This section describes a search for the biaxial strain in the (001) plane at which the calculated density of Si2Ge (Cm) equals 3.43 g/cm³ within 0.01 g/cm³. All runs used PBEsol as implemented in GPAW 26.7.0. Runs are available at -0.75, 0, +0.75 and +1.5 % and at no other settings.

The initial setting of +0.75 % results in 3.37 g/cm³. Because stretching a crystal usually lowers its density, a result that is too low points towards -0.75 %. The calculation at that setting gives 3.43 g/cm³. As this falls within the tolerance, the search stops, having taken two runs in total.